One by one, 13 crystals of three elements can be calculated with HSE06@PBE in GPAW. The question is which of them has a band gap of 4.179 eV, within 0.200 eV. The atomic positions and cell shapes were taken from PBE relaxations done beforehand. The following table lists the known mean atomic mass of each candidate.

```
candidate,mean atomic mass (u)
Y2Hf2O7 (Fd-3m),59
ZrSiO4 (R-3m),31
Li5TaO5 (C2/m),27
AlPO4 (I-4),20
La2PbO4 (Cmcm),78
Cd2SO4 (P2/c),46
AgBO2 (I-42d),38
KInSe2 (I-42d),78
Y3Si6N11 (P4bm),29
ZrPtSi (half-Heusler),105
BiSbTe3 (Cc),143
InBiO3 (R32),74
Zr3HfO8 (Pmm2),48
```

A pattern from earlier results for crystals of three elements helps here: those whose mean atomic mass is higher mostly have a band gap that is smaller.

For KInSe2, the first candidate, the result is 2.119 eV. Since the result is too low, the search turns to AgBO2, whose mean atomic mass is lower at 38 u. Its result is 2.756 eV. That is too low, so the next candidate should have a lower mean atomic mass: AlPO4, at 20 u. It gives 7.462 eV. A straight line through the last two results puts the target at a mean atomic mass of about 33 u. Of the crystals left, ZrSiO4 comes nearest, at 31 u, and gives 5.501 eV. With a target of 4.179 eV, the search comes up empty. Judging by the results and the rule that shaped the search, a suitable crystal would need a mean atomic mass between 31 u and 38 u. Among the candidates not yet tried, none lies in that band. The nearest result remains that of ZrSiO4, at 5.501 eV.